The aim is to find the share of Hg replaced by Pb at which HgS (zinc blende) has a mean nearest-neighbour distance of 2.587 Å, within 0.008 Å. Each run is a PET-MAD-S 1.6 calculation in UPET. Calculations are limited to 0, 25, 50, 75 and 100 %.

A first calculation at 50 % yields 2.654 Å. Since one run cannot show the direction, and the value is above the target, the next run is at 25 %. It yields 2.613 Å.

A linear estimate from the last two runs puts the target near 9 %. The next run is at 0 %, the closest setting available, and gives 2.571 Å. No setting meets the tolerance. 0 % and 25 % are neighbours and bracket the target of 2.587 Å, but neither result is close enough. The closest is 0 %, with 2.571 Å. Linear interpolation between the two reaches 2.587 Å at about 10 %.